# The pressure at which CeTl3F6 (Fm-3m) reaches a set lattice parameter a

This section looks for the pressure that gives CeTl3F6 (Fm-3m) a lattice parameter a of 9.640 Å, within 0.010 Å. All runs use PBEsol in the unnamed plane-wave code. Calculations are available only at 0, 0.5, 1, 1.5 and 2 GPa.

The search starts at 0 GPa. The result is 9.659 Å. A result that is too high calls for a change of setting. The change is chosen because pressure usually shortens the lattice parameters. 0.5 GPa is taken next. It yields 9.610 Å. The search ends without a match. The results for the adjacent settings 0 GPa and 0.5 GPa bracket the target of 9.640 Å. Both miss the tolerance. The nearer result is 9.659 Å, from 0 GPa. A straight line between them crosses the target at about 0.19 GPa.